# Adjusting the shear strain between [001] and [100] until NiRu (P4/mmm) has the wanted maximum zone-centre phonon frequency without LO shift

I search for the shear strain between [001] and [100] that gives NiRu (P4/mmm) a maximum zone-centre phonon frequency without LO shift of 240.3 cm⁻¹, within 0.7 cm⁻¹. The runs use r2SCAN in VASP 6.6.1. Keep in mind that the setup allows 0, +1.5, +3 and +4.5 % and nothing else.

Starting at 0 %, I get a value of 238.3 cm⁻¹. A value below the target came from the very first run, which used an extreme setting. Only the settings on the opposite side are left, and +3 % is tried next, giving 245.7 cm⁻¹. Going by a straight line through the last two points, the target lies at about +0.8 %. So I take +1.5 %, the nearest setting, which gives 240.4 cm⁻¹. This lies within the tolerance, so I stop the search.